### Reaching a set transverse strain in In2Au3 (P-3m1) by varying the strain along [11-20] under uniaxial stress

Goal: find the strain along [11-20] under uniaxial stress at which In2Au3 (P-3m1) has a transverse strain of -0.306 % (±0.060 %). All runs used PET-OMat-S in UPET 0.3.1. Runs are only available at -1, -0.5, +0.5 and +1 %.

A first run at +1 % gives -0.552 %. A crystal that is stretched in one direction usually shrinks across it. With the current value too low, that points to +0.5 %, and the run there gives -0.295 %. That is close enough, so the search stops after two runs.